At what strain along [111] under uniaxial stress is the density of TaC (rock salt) equal to 15.039 g/cm³, within 0.010 g/cm³? We answer with N12 runs in VASP 6.6.1. Runs are possible only at -1.5, 0, +1.5 and +3 %.

Run 1, at 0 %, gives 14.948 g/cm³.

Because stretching a crystal usually lowers its density, a result that is too low calls for −1.5 % next. It gives 15.040 g/cm³.

This is within the tolerance, and the search stops here, after two runs.

Between the runs, an interpolation puts exactly 15.039 g/cm³ at about −1.48 %.